The aim is a volume per atom of 21.60 Å³ for PrYAl4 (F-43m), within 0.06 Å³, by changing the biaxial strain in the (001) plane. Each setting was calculated with PBE, using VASP 6.6.1. One thing to be aware of is that the setting cannot be varied freely. Runs are possible at -2, -1, 0, +1 and +2 % and at no other values.

At 0 %, the starting point, the result is 20.91 Å³.

The current result is too low, and stretching a crystal usually gives it more volume. Putting those two together, the next setting to try was +2 %. It gave 21.57 Å³.

That is close enough to 21.60 Å³, so no further runs were needed.